Exercise: finding a target work function among films with (0001) faces

The task is to find, among 10 films with (0001) faces, one with a work function of 4.422 eV within 0.070 eV. Candidates are calculated one after another using PBE in VASP 6.6.1. The following table gives the mean nearest-neighbour distance for each candidate, as found in earlier calculations.

| candidate | crystal structure | film | mean nearest-neighbour distance (Å) |
|---|---|---|---|
| NiPdRe6(0001) | – | 9 Å, Pd at the surface | 2.603 |
| Nb2Mn(0001) | – | 11 Å, Nb at the surface | 2.638 |
| In3Ni2(0001) | P-3m1 | 10.7 Å | 2.664 |
| Cs(0001) | hcp | 4.4 Å | 5.552 |
| Co3Ir(0001) | P6_3/mmc | 4.1 Å | 2.459 |
| WSi2(0001) | P6_222 | 6.6 Å | 2.534 |
| NbSi2(0001) | P6_222 | 4.4 Å | 2.585 |
| Hf(0001) | hcp | 12.6 Å | 3.033 |
| Tb(0001) | – | 9 Å, Tb at the surface | 3.520 |
| ScAu3(0001) | P6_3/mmc | 7.2 Å | 2.891 |

Earlier results for films with (0001) faces show that those with a larger mean nearest-neighbour distance mostly have a smaller work function, and we use this to guide the choice.

1. The search begins with NiPdRe6(0001), for which the result is 5.303 eV.
2. Too high. A larger mean nearest-neighbour distance should help, so Tb(0001) is next, with a mean nearest-neighbour distance of 3.520 Å. It gives 3.303 eV.
3. From a straight line through the two most recent results, we need a mean nearest-neighbour distance of about 3.007 Å. Hf(0001), with 3.033 Å, is the closest of the remaining candidates and gives 4.392 eV.

That matches the target of 4.422 eV within the tolerance, and the search is complete after three runs.